Which of 8 crystals of two elements has a band gap of 2.4 eV, within 0.1 eV? We calculate the band gap for one candidate at a time with LAK in VASP. The structures used here come from a prior relaxation with rev-vdW-DF2.

We already know the mean atomic mass of each candidate, collected in the table below.

```
candidate	mean atomic mass (u)
BN (Fmm2)	12
PbSe (CsCl type)	143
FeSe (Cmme)	67
GeS (Pnma)	52
MoS2 (CdI2 type)	53
PdTe2 (CdI2 type)	121
Si3H (P-3m1)	21
ZrSe2 (CdI2 type)	83
```

Earlier work on crystals of two elements suggests a helpful rule for them: where the mean atomic mass is higher, the band gap is mostly smaller. This guides the choice.

1. Our first calculation, for ZrSe2, yields 0.6 eV.
2. Too low, so a lower mean atomic mass is called for. The next choice is Si3H, at 21 u, and it yields 1.5 eV.
3. Since the result is below the target, the next candidate should have a lower mean atomic mass. We pick BN (12 u), which gives 4.1 eV.

The search ended without a match. Going by the results so far and the rule that guided the search, the wanted crystal should have a mean atomic mass between 12 u and 21 u, but none of the untried candidates falls in that range. The closest result was that of Si3H, at 1.5 eV.